This section reports on a search among 11 crystals of three elements for one with an effective electron mass of 0.33 mₑ, with a tolerance of 0.01 mₑ. Each candidate is calculated in turn with revPBE in Quantum ESPRESSO. The geometries were not relaxed in the present calculations. They had been relaxed earlier with PBEsol.

Earlier calculations provide the minimum direct gap for every candidate, as set out in the following table.

<table>
<tr><th>candidate</th><th>minimum direct gap (eV)</th></tr>
<tr><td>Na2SiO3 (Cmc2_1)</td><td>4.5</td></tr>
<tr><td>MgSnO3 (R-3)</td><td>3.1</td></tr>
<tr><td>ZnHgS2 (P3m1)</td><td>0.6</td></tr>
<tr><td>Al2AsP (R3m)</td><td>2.2</td></tr>
<tr><td>Ga5InN6 (Cm)</td><td>1.4</td></tr>
<tr><td>Tl2SnSe3 (P-1)</td><td>0.8</td></tr>
<tr><td>Hf3TiO8 (P-43m)</td><td>3.6</td></tr>
<tr><td>B6PN5 (R3)</td><td>4.0</td></tr>
<tr><td>MgHgS2 (P3m1)</td><td>0.9</td></tr>
<tr><td>YGa5N6 (Cm)</td><td>1.9</td></tr>
<tr><td>LiPN2 (I-42d)</td><td>4.8</td></tr>
</table>

For crystals of three elements, a larger minimum direct gap has mostly been accompanied by a larger effective electron mass in earlier results. This relation is used to direct the search. The first candidate is YGa5N6, whose effective electron mass comes out as 0.19 mₑ. The last result is too low, so a crystal with a larger minimum direct gap was taken next: Al2AsP, with a minimum direct gap of 2.2 eV. It gave 0.33 mₑ. As this agrees with the target of 0.33 mₑ, the crystal in question is the one sought, found after two runs.